At which biaxial strain in the (10-10) plane the mean nearest-neighbour distance of Ge (P6_3/mmc) comes to 2.4208 Å, within 0.0020 Å, is settled here by calculations with PBEsol in VASP 6.6.1. Within this work, runs are possible at -2.4, -1.6, -0.8 and 0 % and at no other settings.

Starting at 0 %, the calculation gives 2.4519 Å. It is known that stretching a crystal usually moves its atoms apart. With the present value too high, the next run therefore uses −0.8 %, which yields 2.4405 Å.

Linear estimation from the last two runs gives about −2.18 %. Of the available settings, −2.4 % lies nearest, and it yields 2.4216 Å. Since this result is close enough to the target of 2.4208 Å, the search ends.